For Er (fcc), the uniaxial stress depends on the strain along [001] under uniaxial stress. Runs with MACE-MPA-0 in MACE find the strain along [001] under uniaxial stress that gives 0.7 GPa, within 0.1 GPa. Calculations can be done at -1.6, -0.8, +0.8 and +1.6 % and at no other setting.

First run at -1.6 %. Result: -0.7 GPa. The value so far is too low. Since more stretching needs more tensile stress, the next setting is -0.8 %. It gives -0.4 GPa. The last two runs define a straight line. It meets the target near +2.13 %. The closest setting is +1.6 %, which gives 0.7 GPa. This is within the tolerance. The search ends.